Which of 9 crystals that contain titanium has a density of 6.6 g/cm³, within 0.1 g/cm³? The density is calculated with PBE+D3(BJ) in VASP 6.6.1, one candidate at a time.

Candidates with their known mean atomic mass:

```
candidate          mean atomic mass (u)
TiW3SeS7 (P3m1)                      75
HfTiPtSe6 (P3m1)                     99
TiAl2PbO6 (P-3m1)                    41
ZrHfTiTe6 (P3m1)                    120
TiSn4S10 (P-3m1)                     56
HfTiBr6Cl2 (P2)                      78
ZrTiAs2Br2 (P2/m)                    75
TiZnCl2O2 (Pmm2)                     36
TiAsCl (P3m1)                        53
```

For crystals that contain titanium, earlier results link a higher mean atomic mass mostly to a higher density. The next candidate is picked accordingly.

TiZnCl2O2 comes first and yields 3.6 g/cm³.

Too low, hence HfTiPtSe6, with mean atomic mass 99 u, which is higher. It gives 7.6 g/cm³.

A straight line through the last two results puts the target at a mean atomic mass of about 83 u. Nearest among those left is HfTiBr6Cl2 (78 u), which gives 4.3 g/cm³.

After three runs, the search ends without a match for 6.6 g/cm³. By the results and the guiding rule, the mean atomic mass should fall between 78 u and 99 u. No untried candidate has a mean atomic mass there. The nearest result was that of HfTiPtSe6, at 7.6 g/cm³.